The task is to find, among 15 films that contain zinc, a crystal whose electron affinity is 4.854 eV, allowing a deviation of 0.100 eV. We calculate the candidates one after another with PBE in CP2K 2026.2. Before these calculations were made, the structures were relaxed with PBEsol. For each candidate, the band gap is known from earlier calculations and is shown below.

```
candidate        crystal structure                    film  band gap (eV)
Zn2TeSe(100)                Pmn2_1                   6.2 Å            2.2
Mg3ZnO4(010)                  C2/m                   4.5 Å            0.6
Zn2SO(010)                      Cm                   5.2 Å            2.2
ZnCdO2(11-20)                  R3m                  10.1 Å            0.7
Mg4ZnO5(110)                  I4/m                   9.4 Å            2.4
TiZnO3(11-20)                  R-3                   5.1 Å            2.8
ZnO(10-10)                wurtzite                  11.2 Å            1.0
BaZn2AsP(101)                    –   8 Å, P at the surface            0.7
ZnGeN2(11-20)                 P3m1                   6.4 Å            0.5
Zn2Te3O8(001)                 C2/c                  11.5 Å            3.3
ZnGa2TeS3(101)                   –  9 Å, Te at the surface            1.5
Zn5Se2S3(11-20)                R3m                   3.9 Å            3.0
ZnGeAs2(11-20)                 R3m                   4.0 Å            1.0
Mg5ZnO6(100)                  C2/m                   6.3 Å            3.1
Mg3Zn2O5(110)               I4/mmm                   8.5 Å            2.1
```

Among films that contain zinc, a larger band gap has mostly gone together with a smaller electron affinity in earlier results. This helps us decide which candidate to try next.

A first calculation is made for Mg4ZnO5(110). The result is 2.391 eV.

Since the value is too low, the next candidate should have a smaller band gap. We take ZnGeN2(11-20) (0.5 eV) and find 4.849 eV.

This is the crystal we were looking for, and the search ends here after two runs.